Among 8 crystals of space group Pm, we look for one with a minimum direct gap of 0.90 eV, within 0.06 eV, calculating each candidate separately with rev-vdW-DF2 in VASP 6.6.1.

The mean nearest-neighbour distance of each candidate is known from earlier calculations and is listed below.

```
candidate   mean nearest-neighbour distance (Å)
Au2C2SN2O                                 1.457
GeSn3Se4                                  2.717
Ag2C2SN2O                                 1.477
Cu2C2SN2O                                 1.419
WMoTeS3                                   2.460
GeBiSbTe4                                 3.004
WMoTe3Se                                  2.641
Mo4Te5SeS2                                2.558
```

Within crystals of space group Pm, those with a larger mean nearest-neighbour distance have mostly shown a smaller minimum direct gap in earlier results, and this guides the search.

First in line is WMoTeS3, with a calculated value of 1.46 eV.

The result lies above the target. The next candidate therefore has a larger mean nearest-neighbour distance: GeBiSbTe4, at 3.004 Å, which gives 0.31 eV.

Next comes GeSn3Se4, whose mean nearest-neighbour distance of 2.717 Å is closest to the linear estimate of 2.725 Å. Its result is 0.79 eV.

A linear estimate based on the last two results points to a mean nearest-neighbour distance of about 2.651 Å, and WMoTe3Se, the nearest remaining candidate at 2.641 Å, yields 0.86 eV.

That matches the target of 0.90 eV, so this is the crystal that was sought.